# Biaxial strain in the plane normal to [111] as a means of setting the pressure of KF (rock salt)

This study identifies, by calculation, the biaxial strain in the plane normal to [111] required for the pressure of KF (rock salt) to equal -0.66 GPa within 0.05 GPa. All runs use PBE as implemented in the unnamed plane-wave code. Runs are available exclusively at -2.5, -2.08, -1.67, -1.25, -0.83, +0.42, +0.83, +1.25, +1.67 and +2.08 %, and no intermediate settings were examined.

The search begins at -1.25 %, where the value is 0.44 GPa. The result to date is too high. It is established that stretching a crystal lowers the pressure in it, so the search continues with +0.83 %, for which a value of -0.27 GPa is obtained. A linear estimate based on the last two runs places the target near +1.97 %. The closest setting available is +2.08 %, which yields -0.66 GPa. The result agrees with -0.66 GPa to within the tolerance, so the search ends here, after three runs in total.